At which thickness of a film with (11-20) faces does the ionisation energy of GaN (wurtzite) reach 7.071 eV, give or take 0.010 eV? Calculations with PBE0@PBE in GPAW 26.7.0 can answer that. These calculations start from structures that had already been relaxed with another method, PBEsol. Results can be obtained for 4.8, 8, 11.1 and 14.3 Å and nothing in between.

To begin with, a run at 11.1 Å gives 7.102 eV. It is too high so far, but one run alone cannot tell us which way to move. A second run at 8 Å gives 7.077 eV. With this result inside the tolerance, the search is complete after two runs.